Crystals of space group Imma: identification of a crystal with a specified band gap

Target: band gap of 2.6 eV, within 0.1 eV, among 8 crystals of space group Imma. Method HSE06, program unnamed, one candidate per run. Geometries: relaxed earlier with PBE.

Candidates and their mean atomic masses, known in advance:

| candidate | mean atomic mass (u) |
|---|---|
| TiSnS4 | 49.14 |
| MgSnO2 | 43.75 |
| SrRuO3 | 47.34 |
| TiZnNiO4 | 33.71 |
| SrZrO3 | 45.37 |
| HfSnS4 | 70.91 |
| ZrSnS4 | 56.36 |
| MoSnS4 | 57.15 |

In earlier results for crystals of space group Imma, the band gap is mostly smaller where the mean atomic mass is higher. This was taken as a guide for the search among crystals of space group Imma. First run, MoSnS4: band gap 0.0 eV. Below target, hence a candidate with a lower mean atomic mass: MgSnO2 (mean atomic mass 43.75 u) gives 2.6 eV. With this result the search ends, since this crystal is the one being looked for.